A crystal with a set minimum direct gap among crystals of space group I-4m2

Target: a minimum direct gap of 2.13 eV, within 0.07 eV. Candidates: 9 crystals of space group I-4m2. Method: r2SCAN in the unnamed code, one candidate per run.

Earlier calculations give the volume per atom of each candidate:

```
candidate    volume per atom (Å³)
Be4CdTe5                     24.9
Mg2Zn2CdTe5                  31.9
HfSi2GeO8                    10.1
LuScV2O8                     12.2
Ga3In2P5                     22.4
AlGa4Sb5                     29.0
Mg2Zn2CdS5                   21.9
Al3Ga2Sb5                    29.2
Mg2Zn2CdSe5                  25.3
```

Earlier results for crystals of space group I-4m2 show that a larger volume per atom mostly goes with a smaller minimum direct gap. This guides the choice.

The first candidate is Mg2Zn2CdSe5, with a minimum direct gap of 1.99 eV. This is too low, so the next candidate has a smaller volume per atom: Be4CdTe5, at 24.9 Å³. It gives 2.17 eV. That matches the target of 2.13 eV, so this is the crystal sought. The search ends after two runs.